The question here is which of 14 crystals of four elements has a formation energy of -2.6621 eV/atom, to within 0.1000 eV/atom. I calculated the formation energy of the candidates one after another with SevenNet-0, using SevenNet.

Earlier calculations provide the mean nearest-neighbour distance for each of the candidates. These values are collected in the table below.

| candidate | structure | mean nearest-neighbour distance (Å) |
|---|---|---|
| ZrHfTi2O8 | P2 | 1.965 |
| Mg2Zn2SeS3 | P3m1 | 2.412 |
| Ni2PtIrSi4 | Pm | 2.353 |
| ZrHfW2N4 | P-3m1 | 2.215 |
| GaIn5As2N4 | P31m | 2.219 |
| SrZnSi2O6 | C2/c | 1.763 |
| Fe2CoNi3B6 | Amm2 | 1.937 |
| BaSr2Zr3O9 | P-3m1 | 2.263 |
| Cd5HgSe2S4 | P3m1 | 2.595 |
| HgPbSeS | Pmm2 | 2.705 |
| Cd7HgTe2S6 | P3m1 | 2.607 |
| Ce2AlRuO6 | P4/mmm | 2.050 |
| ScCuSn2O6 | Amm2 | 2.014 |
| Sr2TiBiO6 | P4/mmm | 2.191 |

I chose candidates using a trend seen in earlier results for crystals of four elements: those with a larger mean nearest-neighbour distance mostly also have a higher formation energy.

I began with Cd7HgTe2S6 and found a formation energy of -0.5112 eV/atom. This is too high, so I turned to a crystal with a smaller mean nearest-neighbour distance: Ce2AlRuO6, whose mean nearest-neighbour distance is 2.050 Å. It gave -2.5593 eV/atom. A linear estimate from the last two results places the target near a mean nearest-neighbour distance of 2.022 Å. The nearest remaining candidate is ScCuSn2O6, with 2.014 Å, which gave -1.5772 eV/atom. For ScCuSn2O6 the value moved away from the target rather than toward it. The mean nearest-neighbour distance therefore does not account for everything, but I kept using it as a guide. With the result too high, I selected SrZnSi2O6, which has a smaller mean nearest-neighbour distance of 1.763 Å. It yielded -2.6436 eV/atom. The crystal thus meets the criterion, and the search was complete after four runs.